Which pressure brings the lattice parameter a of AlGaInN3 (Cmc2_1) to 3.1994 Å, within 0.0030 Å? PBEsol calculations in VASP give the answer. Calculations can be done at 0, 2.5, 5 and 10 GPa and at no other settings.

The search starts at 0 GPa, which gives 3.2573 Å.

The value so far is too high. Since pressure usually shortens the lattice parameters, the next run uses 5 GPa, which gives 3.2263 Å.

The linear estimate from the last two runs is about 9.3 GPa, so the next run is at 10 GPa, the nearest setting: 3.1985 Å.

This is within tolerance of the target, so the search ends.